# Setting the biaxial strain in the (11-20) plane to match a wanted mean nearest-neighbour distance for MgS (P6_3mc)

We want to find the biaxial strain in the (11-20) plane at which MgS (P6_3mc) has a mean nearest-neighbour distance of 2.445 Å, give or take 0.001 Å. The runs use PBEsol in VASP. Only the following settings are available for runs: -2.25, -1.5, -0.75 and 0 %.

Running at −1.5 % first, we obtain 2.432 Å. So far the value is too low, and stretching a crystal usually moves its atoms apart. That points to −0.75 % as the next setting, and it gives 2.438 Å. A linear estimate from the last two runs suggests +0.12 %. The nearest setting on offer is 0 %, and it gives 2.445 Å. The result falls within the tolerance, which completes the search.